The aim here is to find the pressure at which Cs2LiYCl6 (Fm-3m) has a maximum zone-centre phonon frequency without LO shift of 299 cm⁻¹, within 3 cm⁻¹. The calculations use PBE in Quantum ESPRESSO. Keep in mind that results exist only at 0, 1.5, 3 and 6 GPa.

Starting at 0 GPa, we get 267 cm⁻¹. At the end of the range, the first run gave a value that is too low. That leaves settings on one side only. Next is 3 GPa, which gives 300 cm⁻¹. That result is within the tolerance, which ends the search. For exactly 299 cm⁻¹, interpolation between the runs suggests about 2.91 GPa.